Identifying a crystal with a specified ionisation energy among films with (110) faces

The aim was to find which of 15 films with (110) faces has an ionisation energy of 3.4 eV, within 0.1 eV. Candidates were calculated one after another using PBE in GPAW 26.7.0.

Previous calculations give the band gap of all candidates. They are summarised in the table that follows.

| candidate | crystal structure | film | band gap (eV) |
|---|---|---|---|
| RbKIBr(110) | P4/mmm | 7.1 Å | 4.1 |
| SrTe(110) | rock salt | 4.8 Å | 2.3 |
| Si(110) | diamond | 17.4 Å, H-capped | 0.9 |
| Li5I3Br2(110) | – | 11 Å, Br at the surface | 3.3 |
| ScCoTe(110) | half-Heusler | 4.3 Å | 0.2 |
| ZnTe(110) | – | 9 Å, Te at the surface | 1.7 |
| LiBiI4(110) | Imma | 12.5 Å | 1.9 |
| NaAlAsI(110) | Fmmm | 8.8 Å | 0.7 |
| Cs2PbCl6(110) | Fm-3m | 7.6 Å | 1.7 |
| GaCuSe2(110) | I-42d | 10.1 Å | 0.9 |
| TlAs(110) | zinc blende | 6.7 Å | 0.2 |
| CuCl(110) | zinc blende | 9.6 Å | 1.1 |
| YPbPSe(110) | P4/mmm | 5.9 Å | 0.5 |
| Mg2ZnCdO4(110) | P4mm | 6.6 Å | 1.1 |
| PbSe(110) | rock salt | 15.4 Å | 0.2 |

Among films with (110) faces, a larger band gap mostly goes with a higher ionisation energy, according to earlier results. We use this to guide the search. For the first candidate, LiBiI4(110), the ionisation energy came out as 6.2 eV. The last result exceeded the target. We therefore moved to a smaller band gap and calculated ScCoTe(110) (0.2 eV), obtaining 3.4 eV. It is therefore the crystal that was looked for. The search required two runs.